**Search over strain along [100] under uniaxial stress for the density of states near the Fermi level of Fe3NiP4 (Pm)**

Target: density of states near the Fermi level of 0.42 states/eV per atom for Fe3NiP4 (Pm), within 0.01 states/eV per atom. Setting to vary: strain along [100] under uniaxial stress. Calculations with PBEsol in VASP. The available settings are -1.5, 0, +1.5 and +3 %. Nothing in between can be run.

First calculation at -1.5 % gives 0.37 states/eV per atom. The value from the first run was too low. That run was already at an end of the available settings. So the search moves to the one side left. Next is +1.5 %, with 0.42 states/eV per atom. The result is within the tolerance. The search is finished after two runs.